### Lattice parameter a of InN (zinc blende) as a function of share of In replaced by Ga

This section searches for the share of In replaced by Ga that gives InN (zinc blende) a lattice parameter a of 4.6495 Å, with a tolerance of 0.0300 Å. All runs use SevenNet-l3i5+D3(BJ), as implemented in SevenNet 0.13.0. The available settings are limited to 0, 25, 50, 75 and 100 %.

The search begins at 25 %, with a result of 4.8918 Å. The result is too high. With only one point the direction is unknown, so the next run is at 50 %, giving 4.7673 Å. A straight line through the two latest runs meets the target at roughly 74 %. The next run is therefore at 75 %, the nearest available setting, giving 4.6430 Å. With this result inside the tolerance, the search is complete after three runs.